Aim: find the share of Sn replaced by Hf at which the mean nearest-neighbour distance of SnS2 (Fd-3m) reaches 2.57 Å, within 0.01 Å. Calculations with PBEsol in SIESTA 5.4.2 answer this. The choice of setting is limited to 0, 25, 50, 75 and 100 %.

The first run, at 50 %, gives 2.55 Å. The value is too low. One run does not show the direction. A second run at 75 % gives 2.54 Å. The direction was wrong. The next run is at 25 %. Result: 2.57 Å. This matches 2.57 Å within the tolerance. The search stops after three runs.

The runs are collected in the table below. The order is that of execution.

| share replaced (%) | mean nearest-neighbour distance (Å) |
|---|---|
| 50 | 2.55 |
| 75 | 2.54 |
| 25 | 2.57 |